Setting the lattice parameter a of AgAsSe2 (R-3m) through the pressure

To find the pressure for which the lattice parameter a of AgAsSe2 (R-3m) is 3.862 Å (within 0.001 Å), I ran a series of PBEsol calculations in VASP. Only 0, 0.5, 1, 1.5 and 2 GPa can be used as settings.

Starting at 0 GPa, I obtain 3.869 Å. The value so far is too high. Since pressure usually shortens the lattice parameters, I moved to 1 GPa, which gave 3.856 Å.

Drawing a straight line through the two most recent results puts the target at roughly 0.54 GPa. The nearest setting I can use is 0.5 GPa. It gives 3.863 Å. That is close enough to the target of 3.862 Å, and no further runs were needed.

I summarize every run from this section in the following table, in the order in which it was made.

| pressure (GPa) | a (Å) |
|---|---|
| 0 | 3.869 |
| 1 | 3.856 |
| 0.5 | 3.863 |